Among 11 crystals that contain indium, we are looking for one with a band gap of 0.475 eV, within 0.080 eV. We compute the band gap for one crystal after another, using PBE+D3(BJ) in VASP. The geometry of each crystal comes from an earlier relaxation with PBE.

The table below gives the mean atomic mass of each candidate, which we know in advance.

| candidate | structure | mean atomic mass (u) |
|---|---|---|
| Al3InO6 | R-3 | 29.2 |
| Al4InAs2P3 | Cm | 46.6 |
| InCu2Ag | P3m1 | 87.4 |
| AlGaIn2Sb4 | P3m1 | 101.7 |
| Al2Ga2InAs5 | Cm | 68.3 |
| InCu7O4 | C2/m | 52.0 |
| ZnIn4CuO8 | F-43m | 51.2 |
| AlInO3 | R-3c | 38.0 |
| Ga2In4Sb3As3 | Cm | 99.1 |
| Al2GaInP4 | Cm | 45.3 |
| AlInSbP | P3m1 | 73.6 |

Earlier results give a useful rule for crystals that contain indium: where the mean atomic mass is higher, the band gap is mostly smaller. We let this guide the choice.

Our first choice is InCu2Ag, and we get 0.000 eV. This is below the target. The next crystal is AlInSbP, whose mean atomic mass of 73.6 u is lower. It gives 0.000 eV. As the result falls short of the target, Al2Ga2InAs5, with a lower mean atomic mass of 68.3 u, is calculated next and gives 0.482 eV. This is the one, so we stop the search here.